# Matching a wanted minimum direct gap within crystals that contain sulfur: a computational search

Which of 13 crystals that contain sulfur has a minimum direct gap of 1.883 eV, within 0.050 eV? We calculate the minimum direct gap one candidate at a time with WC in GPAW 26.7.0. Before the calculations, the structures were relaxed using r2SCAN. Each candidate's mean atomic mass is already available, as shown below.

\begin{tabular}{lrr}
\hline
candidate & structure & mean atomic mass (u) \\
\hline
Zn2SeS & P-4m2 & 60 \\
ZnHgSeS & P3m1 & 94 \\
Zn2CdSeS2 & P3m1 & 64 \\
GaInAg2S4 & I-42m & 66 \\
Ge3TeSeS & P3m1 & 76 \\
CoAsS & Pca2\_1 & 55 \\
AlInCdTe2S2 & C2 & 82 \\
AlInS3 & Cm & 48 \\
ZnCd2SeS2 & I-4m2 & 72 \\
Mg3CdTeS3 & P3m1 & 51 \\
GaCuS2 & P6\_3/mmc & 49 \\
Mg3ZnS4 & C2/m & 33 \\
GaCuS2 & I-42d & 49 \\
\hline
\end{tabular}

Earlier results for crystals that contain sulfur show that those with a higher mean atomic mass mostly have a smaller minimum direct gap, which guides our choice among them.

The first result, for GaCuS2 (P6_3/mmc), is 0.569 eV.

The result is below the target. Next is Mg3ZnS4, with a lower mean atomic mass of 33 u, giving 1.909 eV.

This crystal is the one we were looking for, and the search ends here after two runs.